### Determination of the share of N replaced by P at which GaN (wurtzite) attains a given lattice parameter a

Calculations with PET-OMAD-S in UPET 0.3.1 are used to determine the share of N replaced by P at which the lattice parameter a of GaN (wurtzite) equals 3.5064 Å, within 0.0300 Å. Calculations can be carried out at the following settings only: 0, 25, 50, 75 and 100 %.

First, the calculation is carried out at 0 %. The result is 3.1831 Å. The first run is made at an extreme setting and yields a value that is too low. The remaining settings all lie on one side of it, so 25 % is chosen next. The result is 3.3106 Å.

A straight line through the last two runs reaches the target at about 63 %. The nearest available setting is 75 %, which gives 3.6778 Å. A straight-line estimate from the last two runs gives approximately 52 %. The nearest possible setting, 50 %, is taken, and a value of 3.4970 Å results. The required value, 3.5064 Å, is reproduced within the tolerance, and the search is concluded.